This section finds, by LDA calculations in GPAW, the strain along [001] under uniaxial stress at which the mean nearest-neighbour distance of HfO2 (P4_2/nmc) comes within 0.0009 Å of 2.0425 Å. Calculations are available only at -1.5, 0, +1.5 and +3 %.

Run 1: 0 %, result 2.0549 Å.

The value exceeds the target. One run does not show which way to go, so the next is at -1.5 %, giving 2.0613 Å.

By a linear estimate from the two latest runs, the target lies at about +2.9 %. The run is made at +3 %, the nearest possible setting, and gives 2.0428 Å.

The deviation from the target 2.0425 Å is within the tolerance, so the search stops here.